CP2K calculations with PBE guide the search. The target is a change in volume per atom of −4.4 % for MgZnO2 (R3m), within 0.2 %. We vary the pressure. Only a fixed set of settings is available: 2, 4, 6 and 8 GPa.

We start at 8 GPa. The result is −5.8 %. With the first run placed at the extreme end of the range and its result too low, the search could only move in one direction. 4 GPa was therefore tried next, giving −3.1 %. Fit a straight line to the last two points. It predicts the target at about 5.9 GPa. At 6 GPa, the nearest setting, we obtain −4.5 %. That is close enough to −4.4 %, and we stop here after three runs.

The table below gives the runs in the sequence they were made.

```
pressure (GPa)  change in volume (%)
8                               −5.8
4                               −3.1
6                               −4.5
```